# Na3PS4 (I-43m): adjusting strain along [111] under uniaxial stress to reach a target minimum direct gap

The aim is to find the strain along [111] under uniaxial stress at which Na3PS4 (I-43m) has a minimum direct gap of 2.09 eV, to within 0.01 eV. The runs use PBEsol in VASP 6.6.1. Only the settings 0, +1.5, +3 and +4.5 % are available, so the search is limited to these values.

At 0 %, the first result is 2.14 eV. The value from the first run, made at the extreme setting, is too high. With only one direction left, we take +1.5 % next. The result is 2.11 eV.

The linear estimate from the last two runs puts the target near +2.5 %. We run at +3 %, the closest setting available, and get 2.09 eV. This meets the target of 2.09 eV within the tolerance. The search is complete.